The task is to find the share of Zr replaced by In at which the density of states near the Fermi level of ZrN (rock salt) reaches 0.334 states/eV per atom, within 0.010 states/eV per atom. We answer it with PBE calculations in ABINIT. Calculations are available only at 0, 50, 75 and 100 %, so the answer has to be chosen from among these settings.

Starting at 100 %, the result is 0.042 states/eV per atom. We started at one end of the available settings, and the value there is too low. Only the settings on the opposite side can help, so the next run uses 75 % and yields 0.259 states/eV per atom. The direction was right, but the step was too small. Going on to 0 % yields 0.337 states/eV per atom. This meets the target of 0.334 states/eV per atom within the tolerance, which ends the search.